Screening films that contain gold for a set value of maximum atomic spin moment

Candidates from a set of 8 films that contain gold are calculated in turn, with PBE in GPAW 26.7.0, until one has a maximum atomic spin moment within 0.100 μB of 3.834 μB. The geometries come from an earlier relaxation with PBEsol.

The table lists the density of states near the Fermi level of each candidate, taken from earlier calculations.

```
candidate,crystal structure,film,DOS within 0.2 eV of the Fermi level (states/eV per atom)
Fe6AuPt(111),–,"8 Å, Au at the surface",1.09
Ni2Au3(111),–,"12 Å, Ni at the surface",1.44
Ni2AgAu(110),–,"8 Å, Au at the surface",1.40
Ni3AuPd2(100),–,"13 Å, Au at the surface",1.38
MnAu2(001),I4/mmm,12.9 Å,0.48
CoAu3Pd(100),–,"8 Å, Co at the surface",0.83
Mn2AlAu(110),Pmmm,9.0 Å,0.84
Ni2AuPt(110),–,"8 Å, Au at the surface",1.39
```

For films that contain gold, earlier results indicate that the maximum atomic spin moment is mostly smaller where the density of states near the Fermi level is higher. This serves as a guide.

The search starts with CoAu3Pd(100), which gives 1.933 μB.

To raise the value, a candidate with a lower density of states near the Fermi level is taken: MnAu2(001), at 0.48 states/eV per atom. The result is 3.848 μB.

The search is complete. This crystal is the one that was looked for.